# Tuning the maximum zone-centre phonon frequency without LO shift of AlCl3 (C2/m) by biaxial strain in the (001) plane

The aim is to find the biaxial strain in the (001) plane that brings the maximum zone-centre phonon frequency without LO shift of AlCl3 (C2/m) to 446 cm⁻¹, to within 1 cm⁻¹. Calculations use PBE+D3(BJ) in VASP 6.6.1. The available settings are -2.25, -1.5, -0.75 and 0 %, and runs are limited to these.

A first run at 0 % returns 441 cm⁻¹. Because the first run already sat at one end of the range and came out too low, the search can only move to one side. With -0.75 %, the result is 447 cm⁻¹. That is close enough to the target of 446 cm⁻¹, and the search stops here. Between the runs, an interpolation puts exactly 446 cm⁻¹ at about -0.625 %.